## Matching a target ionisation energy within a set of films that contain oxygen

This section searches 16 films that contain oxygen for an ionisation energy of 7.78 eV within 0.10 eV. Each candidate is calculated in turn with r2SCAN in the unnamed plane-wave code. The following table shows the mean nearest-neighbour distance of each candidate, taken from earlier calculations.

| candidate | crystal structure | film | mean nearest-neighbour distance (Å) |
|---|---|---|---|
| ZnMoO4(001) | P2/c | 7.3 Å | 1.8158 |
| Mg2Zn3CdO6(10-10) | P31m | 14.9 Å | 1.9552 |
| ScInCu2O4(11-20) | P-3m1 | 8.1 Å | 1.8834 |
| In2Ge2O7(110) | C2/m | 10.5 Å | 1.8204 |
| HfO2(110) | P2_1/c | 3.6 Å | 1.9793 |
| LaSbO4(010) | Pbcn | 12.9 Å | 2.0269 |
| SrBiIO2(100) | Cmcm | 11.7 Å | 2.4489 |
| MgTiO3(0001) | R-3 | 18.7 Å | 1.8755 |
| ScInO3(11-20) | R3c | 5.4 Å | 2.0306 |
| Na2HfZnO4(010) | C2/m | 6.3 Å | 2.0622 |
| MgO(110) | rock salt | 6.0 Å | 1.9920 |
| NbGaO4(001) | P2/c | 9.9 Å | 1.8843 |
| LiNbO3(001) | C2/c | 4.9 Å | 1.8534 |
| SnO2(0001) | P3_221 | 12.5 Å | 1.9521 |
| TiO2(100) | C2/m | 11.5 Å | 1.8369 |
| ScVO4(001) | I4_1/a | 10.6 Å | 1.7856 |

Earlier results for films that contain oxygen show that those with a larger mean nearest-neighbour distance mostly have a lower ionisation energy. This guides the choice of candidates.

The search starts at ScVO4(001), whose ionisation energy is 8.12 eV. The result is too high. A larger mean nearest-neighbour distance points to In2Ge2O7(110), with 1.8204 Å, and the calculation gives 7.73 eV. This crystal is the one the search looks for, so it ends here.